### ZnHgTeSe (Pmm2): search over biaxial strain in the (100) plane for a target density

Goal: a density of 6.58 g/cm³ (within 0.01 g/cm³) for ZnHgTeSe (Pmm2), to be reached by adjusting the biaxial strain in the (100) plane. All runs used SevenNet-0 in SevenNet. Only the settings -1, -0.5, 0, +0.5 and +1 % were available for runs.

First run at +0.5 %: 6.49 g/cm³. Result too low. Because stretching a crystal usually lowers its density, the search moved to 0 %, which returned 6.52 g/cm³. A straight line through the last two runs reached the target at about -1.00 %. The nearest available setting was -1 %, which gave 6.58 g/cm³. This result was close enough to the target of 6.58 g/cm³, within the tolerance, and the search was finished.